I searched for the thickness of a film with (11-20) faces at which the calculated electron affinity of MgZnO2 (P3m1) equals 3.09 eV within 0.01 eV. All runs used r2SCAN in the unnamed code. I could run the calculations only at the following settings: 4.9, 6.5, 8.2 and 9.8 Å.

The starting point was 8.2 Å, where the value came out as 3.19 eV. Too high a value and no indication of direction led to a second run, at 9.8 Å, which yielded 3.24 eV. That step took the value away from the target. The next run was at 6.5 Å, on the opposite side, and gave 3.16 eV. That step moved toward the target without reaching it. The next run, further on at 4.9 Å, gave 3.09 eV. This is within the tolerance, so the search ended there after four runs.